# Electron affinity of LaYO3 (C2/m) as a function of thickness of a film with (001) faces

To locate the thickness of a film with (001) faces that brings the electron affinity of LaYO3 (C2/m) to 1.776 eV (tolerance 0.008 eV), we carried out a series of LDA calculations with Quantum ESPRESSO 7.5. Calculations are available only at the following settings: 5.7, 11.4, 17.2 and 22.9 Å.

An initial calculation at 17.2 Å yields 1.745 eV. This lies below the target. A second run at 5.7 Å, needed to determine the direction of change, yields 1.894 eV. The target lies between the results at 5.7 Å and 17.2 Å, so the next run was made at 11.4 Å. It gives 1.778 eV. The result is within the tolerance, so no further runs were required.

All of the calculations discussed in this section are listed below in the order of execution.

| thickness (Å) | electron affinity (eV) |
|---|---|
| 17.2 | 1.745 |
| 5.7 | 1.894 |
| 11.4 | 1.778 |